Searching crystals of space group Pc that contain selenium for a wanted mean nearest-neighbour distance

Using VASP 6.6.1 with PBEsol, I went through 9 crystals of space group Pc that contain selenium one at a time to find one with a mean nearest-neighbour distance of 2.657 Å, within 0.030 Å. Here is the known mean atomic mass for every candidate:

```
candidate       mean atomic mass (u)
Zn2Cd2Hg2Se3S3                    91
CdCu2SnSe2S2                      73
ZrHfSe4                           98
BaHg2Si2Se7                       96
Cd3HgSe4                         107
ZnCd3Se4                          90
CdSe2C2                           59
ZnSe2C2                           49
HgSe2C2                           77
```

Past results on crystals of space group Pc that contain selenium point one way. A higher mean atomic mass usually comes with a larger mean nearest-neighbour distance, and that helps decide what to try. First candidate: CdCu2SnSe2S2. Its mean nearest-neighbour distance comes out at 2.357 Å. That's too low, so next is a crystal with a higher mean atomic mass: ZnCd3Se4, at 90 u. It gives 2.539 Å. The last two results, joined by a straight line, point to a mean atomic mass of about 101 u. Among the candidates left, ZrHfSe4 is nearest, with 98 u, and gives 2.647 Å. So this crystal is the one, and no further candidates need checking.